We searched for the share of Ni replaced by Pt that brought the lattice parameter a of Ni8Si7Ge (Pm) to 5.4405 Å, within 0.0200 Å, using PET-OMat-S calculations performed with UPET. The grid of settings comprised 0, 37.5, 62.5, 87.5 and 100 % only.

The initial setting was 100 %, giving 5.6831 Å.

The starting run was made at the end of the available range, and its value was too high. Only settings on one side were left, and 87.5 % was tried next. It gave 5.6109 Å.

According to a linear estimate based on the last two runs, the target lay at about 58 %. The next run was therefore made at 62.5 %, giving 5.4464 Å.

The result met the target of 5.4405 Å within the tolerance, so no further runs were made.